Search over share of Pd replaced by Au for a target longitudinal speed of sound of Pd (fcc)

For Pd (fcc), the share of Pd replaced by Au was sought at which the longitudinal speed of sound equalled 4.646 km/s to within 0.070 km/s. The longitudinal speed of sound was calculated with EAM using LAMMPS. Only the settings 0, 25, 50, 75 and 100 % were accessible to the calculations.

At 50 %, the initial calculation yielded 3.782 km/s. The result fell short of the target. With only one run, the direction of change was not yet known, so a further run was made at 75 %, which gave 3.517 km/s. Reversing the direction, the next run was made at 25 %, where the value was 4.114 km/s. Although the previous step moved towards the target, it fell short, and a run at 0 % followed. The result was 4.659 km/s. This value satisfied the tolerance set for the target, and the search finished after four runs in total.